The aim is to find the biaxial strain in the (001) plane that gives Y2TaNbO8 (C2) a minimum direct gap of 3.79 eV, to within 0.01 eV. We run calculations with PBEsol in VASP to find it. The runs are limited to -2, -1, 0, +1 and +2 %.

The first result, at 0 %, is 3.84 eV. That is too high. To find out which way to go, we make a second run at +2 %. The result is 3.94 eV. Fitting a straight line to the last two runs, we expect the target at about -1.0 %. We run at -1 %, as close as we can get. The result is 3.79 eV. This result is within the tolerance. The search took three runs in total.